Which of 11 sheets that contain tellurium reaches an interlayer binding energy of 0.2295 J/m², within 0.0100 J/m²? We answer this with LDA in SIESTA 5.4.2, calculating one candidate at a time. From earlier calculations, the layer spacing of every candidate is known:

| candidate | form | layer spacing (Å) |
|---|---|---|
| ScSbTe3 | turned 180°, Te over Te | 10.799 |
| Bi2TeSe2 | parallel, Se over Bi | 9.937 |
| WTeS | parallel, S over W | 6.376 |
| SnBiSbTe4 | turned 180°, Te over Bi | 13.859 |
| InTe | parallel, Te over a hollow | 8.584 |
| PtTe | turned 180°, Te over Te | 7.076 |
| Ga2TeSe | turned 180°, Te over a hollow | 7.963 |
| Cr2TeSe2 | turned 180°, Te over Se | 9.713 |
| CoTe2 | turned 180°, Te over Te | 5.897 |
| ScBiTeSe2 | turned 180°, Te over a deeper Se | 9.702 |
| MoTeS | turned 180°, Te over Mo | 6.416 |

For sheets that contain tellurium, earlier results link a larger layer spacing to a lower interlayer binding energy in most cases, and the choice of the next candidate follows this trend.

The first candidate is CoTe2, with an interlayer binding energy of 0.4918 J/m². That is too high, so the next candidate has a larger layer spacing: ScSbTe3, at 10.799 Å. It gives 0.1644 J/m². From a straight line through the last two points, the target lies at a layer spacing near 9.824 Å. The nearest remaining crystal, Cr2TeSe2 at 9.713 Å, returns 0.1934 J/m². A straight line through the last two results puts the target at a layer spacing of about 8.361 Å. Among the remaining candidates, InTe comes nearest (8.584 Å), and it gives 0.2250 J/m². This is the crystal the search looks for, so the search stops.